13 crystals that contain lutetium. Looking for a longitudinal speed of sound of 5.6 km/s (within 0.1 km/s). One calculation per candidate, PBEsol in the unnamed code. Known from earlier runs: the mean nearest-neighbour distance of each candidate. See the table.

```
candidate     structure  mean nearest-neighbour distance (Å)
LuH2           fluorite                                2.147
LuTa2InO8            P2                                1.964
LuTaSi2O8         I-4m2                                1.715
Lu2SO2             Ima2                                2.286
LuY2ScO6             Cm                                2.124
LuNi2       cubic Laves                                2.604
Lu2Si2O7           C2/m                                1.736
Lu3Sb2S           P-3m1                                2.857
LuIn3        Cu3Au type                                3.198
LuAl2GaO6            R3                                1.927
Cs3La2LuS6         C2/m                                2.922
Lu2AlGaB8          Amm2                                1.951
Lu2Ti2O7          Fd-3m                                2.002
```

Among crystals that contain lutetium, earlier results link a larger mean nearest-neighbour distance to a lower longitudinal speed of sound in most cases. The choice follows this. Run 1 is Cs3La2LuS6. Its longitudinal speed of sound comes out at 3.9 km/s. Under target, so smaller mean nearest-neighbour distance next. Candidate Lu2SO2, mean nearest-neighbour distance 2.286 Å. Result: 4.8 km/s. Linear estimate: mean nearest-neighbour distance near 1.721 Å. Nearest remaining candidate is LuTaSi2O8, at 1.715 Å. Got 7.2 km/s. Linear estimate for mean nearest-neighbour distance: 2.096 Å. LuY2ScO6 is closest among those left, with 2.124 Å. Value 5.4 km/s. This is below the target, so a crystal with a smaller mean nearest-neighbour distance is next: Lu2Ti2O7, with 2.002 Å. It gives 6.8 km/s. Search stopped. The results so far and the search rule say the wanted crystal should have a mean nearest-neighbour distance between 2.002 Å and 2.124 Å. No untried candidate falls in that range. Closest result: LuY2ScO6, with 5.4 km/s.